The question to be answered is at which biaxial strain in the (010) plane the minimum direct gap of ScAlIn2O6 (Cm) reaches 2.579 eV, within 0.020 eV. It is answered by calculations with LDA in SIESTA. The settings at which a calculation may be performed are restricted to -2, -1, 0, +1 and +2 %.

The first run, at 0 %, gives 2.516 eV.

A value below the target is obtained, and a second point is needed to see the trend. At −2 %, the result is 2.656 eV.

A straight-line estimate from the last two runs gives approximately −0.9 %. The nearest possible setting, −1 %, is taken, and a value of 2.592 eV results.

The result agrees with the target within the tolerance, so the search is stopped after three runs.

A summary of all runs is given in the following table, arranged in the order in which they were made.

```
strain (%),minimum direct gap (eV)
0,2.516
-2,2.656
-1,2.592
```